A minimum direct gap of 3.33 eV, within 0.09 eV, is the target for a search among 13 crystals that contain aluminium. Each candidate is calculated in turn with LDA in SIESTA 5.4.2. Values of mean nearest-neighbour distance from earlier calculations are available for all candidates. They are given below.

| candidate | mean nearest-neighbour distance (Å) |
|---|---|
| AlGaS3 (R32) | 2.369 |
| YAlN2 (R-3m) | 2.188 |
| AlGa2SbAs2 (I-4m2) | 2.491 |
| AlBiO3 (R3m) | 1.954 |
| ScAl2InN4 (P2/m) | 2.094 |
| InAlSb2 (Pmc2_1) | 2.687 |
| AlB2N3 (Cc) | 1.514 |
| AlGa6SbAs6 (Cm) | 2.456 |
| AlB2SbP2 (P3m1) | 2.116 |
| MgAl2S4 (spinel) | 2.404 |
| Al3Ga4As7 (P1) | 2.445 |
| Al3AsP2 (Imm2) | 2.371 |
| AlAgSeS (Cc) | 2.341 |

Earlier results for crystals that contain aluminium show that those with a larger mean nearest-neighbour distance mostly have a smaller minimum direct gap. For crystals that contain aluminium, this is used to guide the choice.

The first candidate is AlGa6SbAs6, with a calculated minimum direct gap of 0.34 eV. As the last value lies below the target, AlBiO3, with a smaller mean nearest-neighbour distance of 1.954 Å, follows. It yields 2.47 eV. A smaller mean nearest-neighbour distance is sought because the last value is too low. The candidate AlB2N3 (1.514 Å) is taken and gives 3.28 eV. The target of 3.33 eV is met, so this is the crystal that was looked for.